Finding a crystal with a wanted band gap among crystals that contain zinc

Using HSE06@PBE in GPAW, we will calculate the band gap of 12 crystals that contain zinc one by one until we find one at 2.192 eV, allowing a deviation of 0.070 eV. The structures used here were relaxed beforehand with a different method, PBE+D3(BJ). The mean atomic mass of each candidate is already known, as listed in the table below.

| candidate | structure | mean atomic mass (u) |
|---|---|---|
| ZnCd2I6 | P-3m1 | 116.84 |
| ZnSnTe2 | R3m | 109.82 |
| MgZnSn2O4 | I4mm | 48.89 |
| ZnS | zinc blende | 48.72 |
| ZnCdP2O6 | R3 | 33.57 |
| ZnCl2 | Pna2_1 | 45.43 |
| Zn2PI | P3m1 | 72.16 |
| ZnCdI2Br2 | Pmm2 | 98.57 |
| MgZnI4 | P2/m | 99.55 |
| ZnPS3 | C2/m | 38.51 |
| ZnPb2I6 | P3m1 | 137.91 |
| ZnGa2S4 | I-4 | 47.58 |

For crystals that contain zinc, earlier results show a common pattern: when the mean atomic mass is higher, the band gap is mostly smaller. Let's use that to pick candidates. We begin with ZnGa2S4. Its calculated band gap is 3.462 eV. Because the result is too high, we choose Zn2PI, whose mean atomic mass of 72.16 u is higher. Its result is 1.731 eV. Because the result is too low, we choose MgZnSn2O4, whose mean atomic mass of 48.89 u is lower. Its result is 2.279 eV. After three runs, it is time to take stock. The rule behind the search, together with the results we have, places the wanted mean atomic mass between 48.89 u and 72.16 u. No candidate that is still untried lies in that range. Of everything computed, MgZnSn2O4 came nearest, at 2.279 eV.